Here I looked for the pressure that gives Ni3Pt (Cu3Au type) a density of 13.24 g/cm³, allowing a deviation of 0.02 g/cm³. All runs used MEAM in LAMMPS 22 Jul 2025. Keep in mind that we can only run the calculations at 0, 2, 4 and 6 GPa, so the answer has to be one of those settings.

A first run at 0 GPa gives 12.89 g/cm³. The current result is too low, and pressure raises the density. Putting those two together, the next setting to try was 4 GPa. It gave 13.13 g/cm³. From the last two runs, a linear estimate gives about 5.8 GPa. Taking the nearest available setting, 6 GPa, the result is 13.24 g/cm³. This result is within the tolerance, which ends the search.